### Density of states near the Fermi level across crystals that contain yttrium: progress toward a match

Our aim was to identify, among 10 crystals that contain yttrium, a crystal with a density of states near the Fermi level of 1.002 states/eV per atom to within 0.030 states/eV per atom. Each candidate's density of states near the Fermi level was calculated in turn with PBE in Quantum ESPRESSO.

We started from the known mean atomic mass of all candidates, given in the table below.

| candidate | structure | mean atomic mass (u) |
|---|---|---|
| YHf2Nb | Pmm2 | 134.7 |
| YPd2Sb2 | P4/nmm | 109.1 |
| YCoCuP2 | I-4m2 | 54.7 |
| YS | rock salt | 60.5 |
| CsYMn2O6 | P-6m2 | 42.8 |
| La3YN | Pm-3m | 103.9 |
| YTe | NiAs type | 108.3 |
| Y3TiN4 | Pm-3m | 46.3 |
| LiY2Al | Heusler | 52.9 |
| YAuH2O4 | Pm | 44.0 |

The selection was guided by the trend seen earlier for crystals that contain yttrium, in which a higher mean atomic mass mostly comes with a higher density of states near the Fermi level.

1. For YPd2Sb2, the first candidate, the density of states near the Fermi level turned out to be 0.514 states/eV per atom.
2. Since the value lay below the target, the next candidate was YHf2Nb, which has a higher mean atomic mass of 134.7 u, and its calculation returned 1.014 states/eV per atom.

The search therefore stopped with this crystal as the one being looked for.